Selection of crystals of space group P3m1 by mean nearest-neighbour distance

rev-vdW-DF2 calculations in VASP are used to find, among 12 crystals of space group P3m1, one with a mean nearest-neighbour distance of 2.614 Å. A result within 0.030 Å counts as a match. Candidates are calculated one by one. Known values of mean atomic mass for the candidates:

\begin{tabular}{lr}
\hline
candidate & mean atomic mass (u) \\
\hline
InB3As2N2 & 40.6 \\
PtSiSnC & 88.5 \\
Mo3Se2S4 & 63.8 \\
Sr3As4P2Cl4 & 58.9 \\
GaB5AsN5 & 22.4 \\
Si3Sn2Pb2C3 & 77.2 \\
Ga3InSe4 & 80.0 \\
AlGa4InN6 & 42.1 \\
ReMoTe2Se2 & 115.9 \\
CdSn3O4 & 66.6 \\
Al2CuSnS5 & 44.1 \\
Ti3MoTe4Se4 & 88.8 \\
\hline
\end{tabular}

Earlier results for crystals of space group P3m1 show that a higher mean atomic mass mostly goes with a larger mean nearest-neighbour distance. This guides the choice of candidates. CdSn3O4 is calculated first. It gives 2.195 Å. The result is below the target. The next candidate should have a higher mean atomic mass. ReMoTe2Se2, at 115.9 u, gives 2.601 Å. This crystal is the one sought. The search ends.